Our search covers 12 crystals of three elements. The target is a density of 9.0 g/cm³ with a tolerance of 0.3 g/cm³. Each step is one calculation with PBEsol in VASP.

We start from what is known. The following table lists the mean atomic mass of each candidate.

```
candidate         mean atomic mass (u)
NaLi3F4 (Pm-3m)                  14.98
InAuSn2 (P-3m1)                 137.30
ZnIn2Se4 (I-4)                   87.27
RuMo7N8 (P-3m1)                  55.30
Al3GaH12 (R-3m)                  10.17
BaPtGe (P2_13)                  135.01
In2BiAs (P-4m2)                 128.39
ScInO3 (P-3m1)                   41.55
Mg3CdS4 (Cm)                     39.20
CaCu2Si2 (Fmmm)                  44.67
BeCu2S2 (I4/mmm)                 40.04
Ge3SeS2 (P-3m1)                  60.16
```

For crystals of three elements, earlier results suggest a pattern. Where the mean atomic mass is higher, the density is mostly higher as well. We let this guide the search.

1. First in line is ZnIn2Se4. The calculated density is 5.5 g/cm³.
2. Too low. To bring the value up, we move to a higher mean atomic mass. The next candidate is InAuSn2 with 137.30 u, and it gives 8.9 g/cm³.

That value is near enough to the target, and we stop here with this crystal.